For C (P6_3/mmc), the volume per atom should come to 8.2 Å³, within 0.1 Å³. Calculations with PBE+D2 in ABINIT determine the biaxial strain in the (0001) plane needed. Calculations are available only at the following settings: -1.2, 0, +1.2 and +2.4 %.

At 0 %, the result is 8.5 Å³. So far the result is too high. It is known that stretching a crystal usually gives it more volume. The search therefore continues with -1.2 % and obtains 8.2 Å³. The result is close enough to the target of 8.2 Å³, and the search stops here.